The question is which of 9 crystals that contain lead has a formation energy of -0.859 eV/atom, within 0.100 eV/atom. I calculated the formation energy for one candidate at a time, with MACE-MPA-0 in MACE. Here is the volume per atom of each candidate, taken from earlier calculations.

\begin{tabular}{lrr}
\hline
candidate & structure & volume per atom (Å³) \\
\hline
HfAl2PbO6 & P4/mmm & 10.5 \\
SnPbTeS & Pmm2 & 31.8 \\
SnPb5O8 & P4\_22\_12 & 19.1 \\
BaCaAl4Si2Pb2 & P3m1 & 26.0 \\
Mg4SnPbP4 & I-42m & 21.8 \\
LaNbAlPbO6 & F-43m & 12.4 \\
Mg2Pb & antifluorite & 27.5 \\
Mg3SnPb2Se6 & C2/m & 25.2 \\
BaTi2PbS6 & P4/mmm & 22.0 \\
\hline
\end{tabular}

The choice was guided by earlier results for crystals that contain lead. In those, a larger volume per atom mostly came with a higher formation energy. BaTi2PbS6 came first. Its formation energy is -1.201 eV/atom. This falls short. Mg3SnPb2Se6 has a larger volume per atom, 25.2 Å³, so I tried it next. It gives -0.846 eV/atom. That settles it, after two runs in total.